**A search among crystals that contain aluminium for a crystal with a given band gap**

This protocol describes a search through 13 crystals that contain aluminium for a band gap of 2.80 eV, within 0.10 eV. The candidates are calculated one by one with ABINIT 10.8.3 at the LDA level. The following table gives, for each candidate, the volume per atom as found in earlier calculations.

| candidate | volume per atom (Å³) |
|---|---|
| ScAlGaN3 (P3m1) | 9.4 |
| YAl4GaN6 (P3m1) | 11.4 |
| AlBN2 (R3m) | 7.9 |
| ZrAlNi2 (Heusler) | 13.5 |
| Al2NiCu (R3m) | 12.6 |
| BaAlSiH (P3m1) | 19.8 |
| ScAlIn2N4 (R-3m) | 10.9 |
| TiAlPd2 (Heusler) | 14.3 |
| AlPt5P (P4/mmm) | 14.5 |
| InAlN2 (P3m1) | 12.5 |
| Al2CuAg (R3m) | 14.5 |
| InAlN2 (P-4m2) | 12.4 |
| Al2O3 (Cmcm) | 7.9 |

Among crystals that contain aluminium, a larger volume per atom mostly goes with a smaller band gap, as earlier results show. We use this to choose which candidate to calculate. Run 1: AlPt5P, which gives 0.00 eV. We are below the target and go to a smaller volume per atom: the calculation for AlBN2, with a volume per atom of 7.9 Å³, yields 2.87 eV. That meets the target of 2.80 eV, so the search stops with this crystal.